Here the question is at which strain along [010] under uniaxial stress the volume per atom of NbVO4 (Cmmm) comes to 11.23 Å³ (within 0.01 Å³). Calculations with PBE in VASP provide the answer. Runs are available at 0, +1, +2 and +3 % and at no other settings.

The first run, at 0 %, gives 11.15 Å³.

The value so far is too low. Since stretching a crystal usually gives it more volume, the next run moved to +2 %, which gave 11.31 Å³.

A straight line through the last two runs reaches the target at about +1.0 %. The nearest available setting is +1 %, which gives 11.23 Å³.

This is close enough to 11.23 Å³ to satisfy the tolerance, and the search stops at this point.

The runs are gathered below, in the same order in which they were performed.

| strain (%) | volume per atom (Å³) |
|---|---|
| 0 | 11.15 |
| 2 | 11.31 |
| 1 | 11.23 |